To find the biaxial strain in the (001) plane at which MgZnS2 (P-4m2) attains a band gap of 3.800 eV, within 0.005 eV, we performed a series of HSE06 calculations with VASP. Since runs are possible only at -0.75, 0, +0.75 and +1.5 %, the answer is restricted to these values.

The first calculation, at 0 %, gives 3.789 eV.

The value is below the target, but a single point cannot reveal which way to move, so a further calculation at -0.75 % was performed. It gives 3.802 eV. This is close enough to the target of 3.800 eV to fall within the tolerance, which ended the search.